Calculations with PET-OMat-S, run in UPET 0.3.1, are used to find the pressure that gives Ti2NiPdSi4 (Pm) a lattice parameter c of 6.46 Å within 0.01 Å. Calculations are possible at 0, 1.5, 3 and 4.5 GPa and at no other settings.

At 1.5 GPa, the first calculation yields 6.49 Å. It is known that pressure usually shortens the lattice parameters. With the current value too high, this points to 4.5 GPa as the next setting, which gives 6.43 Å.

The last two runs, joined by a straight line, point to about 3.0 GPa. At 3 GPa, the nearest setting available, the result is 6.46 Å. The target is 6.46 Å, and this result falls within the tolerance. The search ends after three runs.